## Choosing the biaxial strain in the (100) plane at which AuPdSn8 (C222) attains a required volume per atom

We want the biaxial strain in the (100) plane at which AuPdSn8 (C222) has a volume per atom of 25.9 Å³, within 0.1 Å³. To find it, runs are made with PBE in VASP. A run may be requested at -3, -1.5, 0, +1.5 and +3 %, but not at any other setting.

The first run, at -1.5 %, gives 25.3 Å³. The current value is too low. It is known that stretching a crystal usually gives it more volume, so the appropriate next step is 0 %, for which the value is 25.6 Å³. A linear estimate from the last two runs puts the target at roughly +1.5 %. We therefore run at +1.5 %, the closest available setting, and obtain 25.9 Å³. The result falls within the tolerance, so no further runs are needed. In all, three runs were made.

Taken together, the runs form the table below, arranged in the order in which they were made.

| strain (%) | volume per atom (Å³) |
|---|---|
| -1.5 | 25.3 |
| 0 | 25.6 |
| 1.5 | 25.9 |